To pin down the share of Te replaced by Se at which HgTe (zinc blende) had a volume per atom of 33.3 Å³, within 0.3 Å³, a series of PBEsol runs was made in VASP. Only a fixed set of settings was available for the simulations: 0, 25, 50, 75 and 100 %.

The search began at 75 %, which gave 30.4 Å³.

Since the result fell short and a single run said nothing about the direction, 100 % was tried next. It gave 29.0 Å³.

According to a linear estimate from the last two points, the target lay at about 23 %. The run at 25 %, the nearest setting, gave 33.2 Å³.

With that, the target of 33.3 Å³ was met, and the search stopped.